Which of 8 crystals with the cubic perovskite structure has an effective electron mass of 0.29 mₑ, within 0.01 mₑ? We calculate the effective electron mass for one candidate at a time, with LAK in VASP. The table below lists the band gap of every candidate, taken from earlier calculations.

<table>
<tr><th>candidate</th><th>band gap (eV)</th></tr>
<tr><td>SrHfS3</td><td>1.28</td></tr>
<tr><td>CsCdCl3</td><td>2.85</td></tr>
<tr><td>SrHfSe3</td><td>0.79</td></tr>
<tr><td>TiGeO3</td><td>2.44</td></tr>
<tr><td>SrHfO3</td><td>4.53</td></tr>
<tr><td>KTaO3</td><td>2.79</td></tr>
<tr><td>CaZrO3</td><td>4.00</td></tr>
<tr><td>CsCaBr3</td><td>5.19</td></tr>
</table>

Earlier results show a rule for crystals with the cubic perovskite structure: if the band gap is larger, the effective electron mass is mostly larger too. The choice follows this rule. Candidate one is CsCaBr3, and its effective electron mass is 0.35 mₑ. That is too high, so the next crystal should have a smaller band gap: SrHfO3, with 4.53 eV. It gives 0.50 mₑ. The result for SrHfO3 moved away from the target, against the rule of thumb, so band gap is not all that counts. We continue the search. To come down, we choose SrHfS3, whose band gap is smaller, at 1.28 eV. Its result is 0.29 mₑ. That matches 0.29 mₑ closely enough, and we have found our crystal.